**A chosen surface energy sought among films that contain zinc**

A crystal with a surface energy of 0.550 J/m², within 0.040 J/m², was sought among 13 films that contain zinc. The surface energy was calculated for one candidate after another with r2SCAN+D3(BJ) in the unnamed plane-wave code.

From earlier calculations, the following values of mean nearest-neighbour distance are available for the candidates:

| candidate | crystal structure | film | mean nearest-neighbour distance (Å) |
|---|---|---|---|
| Zn2BeTeSe2(11-20) | P3m1 | 8.0 Å | 2.32 |
| Zn2Al7(10-10) | P-31m | 16.9 Å | 2.73 |
| ZnSiN2(11-20) | P3m1 | 13.8 Å | 1.76 |
| Zn2SiO4(010) | Pbam | 9.4 Å | 1.82 |
| ZnAlInO4(11-20) | R3m | 6.6 Å | 1.89 |
| ZnGeO3(10-11) | R-3 | 4.1 Å | 1.88 |
| LiZnP(110) | half-Heusler | 18.3 Å | 2.43 |
| NaScZn4N4(100) | P2/m | 11.5 Å | 2.05 |
| MgZn2N2(10-11) | P-3m1 | 10.2 Å | 2.04 |
| ZnCdSeS(11-20) | R3m | 12.0 Å | 2.40 |
| MgZn2Te3(100) | Imm2 | 10.9 Å | 2.63 |
| MgZnO2(010) | C2/m | 7.5 Å | 2.03 |
| Zn2GeSnAs4(100) | I-4 | 5.7 Å | 2.43 |

Among films that contain zinc, earlier results indicate that the surface energy is mostly lower where the mean nearest-neighbour distance is larger. This served as a guide in the search.

For ZnCdSeS(11-20), the first candidate, the surface energy came out as 0.417 J/m².

To bring the result up, Zn2BeTeSe2(11-20) was taken next, as its mean nearest-neighbour distance of 2.32 Å is smaller. It gave 0.560 J/m².

The target of 0.550 J/m² is met within the tolerance, so this crystal is the one that was sought.